We want to find the biaxial strain in the (010) plane that brings the volume per atom of In7As2P3N2 (Cm) to 23.095 Å³, within 0.020 Å³. The volume per atom is calculated with GFN1-xTB, using tblite 0.8.0. Only the settings -1.5, -1, -0.5 and 0 % can be used for the calculations.

At −0.5 %, the first calculation gives 23.350 Å³.

So far the result is too high. It is known that stretching a crystal usually gives it more volume, and this points to −1.5 % as the next setting. That run gives 23.090 Å³.

This meets the tolerance, and no further runs are needed.